The question: at which share of S replaced by Te does the lattice parameter b of Zr2Hf2Se3S5 (single layer) reach 13.2042 Å, within 0.0300 Å? We answer it with PBEsol calculations in CP2K. Runs are possible only at 0, 20, 60, 80 and 100 %.

First run: 60 %. Result: 13.0961 Å. Too low. With one point the direction is unclear. A second run at 0 % gives 12.6725 Å. Draw a straight line through the last two points. It hits the target near 75 %. The next run is at 80 % and gives 13.2250 Å. Close enough. The search stops after three runs.